At which pressure does the lattice parameter a of CoSi2 (fluorite) reach 5.2758 Å, within 0.0030 Å? PBEsol calculations in GPAW are used to find out. Calculations are available only at 0, 2, 4 and 6 GPa.

Starting from 0 GPa gives 5.3271 Å. The current value is too high. It is known that pressure usually shortens the lattice parameters. Accordingly, 2 GPa comes next and yields 5.3093 Å. A straight line through the two latest results crosses the target at roughly 5.8 GPa. With 6 GPa as the nearest available setting, the run gives 5.2760 Å. This meets the target within the tolerance, which ends the search.

For reference, the full sequence of runs is tabulated below.

```
pressure (GPa)	a (Å)
0	5.3271
2	5.3093
6	5.2760
```